Searching over the biaxial strain in the (0001) plane to reach a target volume per atom for WTeS (R3m)

Our goal was a volume per atom of 21.27 Å³, within 0.02 Å³, for WTeS (R3m). The question was which biaxial strain in the (0001) plane gave this, and we found out by calculation with rev-vdW-DF2 in VASP. We restricted ourselves to -1.5, -1, -0.5 and 0 %, because no calculations could be carried out at any other setting.

As a starting point we chose 0 %. The result was 21.41 Å³. At this point the value was too high. We knew that stretching a crystal usually gives it more volume, so we chose -1 % as the next setting, on the side that this pointed to. It gave 21.11 Å³. A straight line through the last two runs reached the target at about -0.47 %. The nearest setting available was -0.5 %, which gave 21.26 Å³. The value lay within the tolerance, and the search was complete after three runs.